The volume per atom of AlAgO2 (R-3m) is to be brought to 11.22 Å³, within 0.05 Å³. The required share of Al replaced by Ga is found by runs with r2SCAN+D3(BJ), done in the unnamed plane-wave code. The runs are limited to 0, 33.3, 66.7 and 100 %.

First, 66.7 % is tried. It gives 11.51 Å³.

Too high a value is obtained. One run does not show the direction. A second run is therefore made at 0 %, with 10.88 Å³.

The last two runs are joined by a straight line. It meets the target at about 36 %. At 33.3 %, the nearest setting, 11.19 Å³ is found.

This lies within the tolerance of the target. The search is finished after three runs.